Search over pressure for a prescribed lattice parameter a of Ba2SiO4 (Pnma)

The aim here is to find the pressure for which Ba2SiO4 (Pnma) has a lattice parameter a of 7.454 Å, to within 0.007 Å. Calculations were carried out with UPET at the PET-MAD-S 1.6 level. Runs are available at 0, 2, 4 and 8 GPa and at no other settings.

Starting at 4 GPa, we obtain 7.438 Å.

Because pressure usually shortens the lattice parameters, a result that is too low points towards 2 GPa. The calculation at that setting gives 7.474 Å. Settings 2 GPa and 4 GPa are adjacent among those available, and the target of 7.454 Å lies between their results, yet neither result falls within the tolerance. The closer of the two is 4 GPa, with 7.438 Å. A linear interpolation between the two results reaches the target at about 3.1 GPa.